At which biaxial strain in the (001) plane does the maximum zone-centre phonon frequency without LO shift of BeNi (CsCl type) reach 511.5 cm⁻¹, within 1.0 cm⁻¹? PBEsol calculations in VASP answer this. The accessible settings are limited to -1.6, -0.8, 0, +0.8 and +1.6 %.

The search starts at 0 %, which gives 500.9 cm⁻¹. This is too low, and a single run does not show which way to go. A second run at +1.6 % gives 491.9 cm⁻¹. The linear estimate from the last two runs is about -1.88 %. The closest setting available is -1.6 %, which gives 511.5 cm⁻¹. This matches the target within the tolerance. The search ends here, after three runs.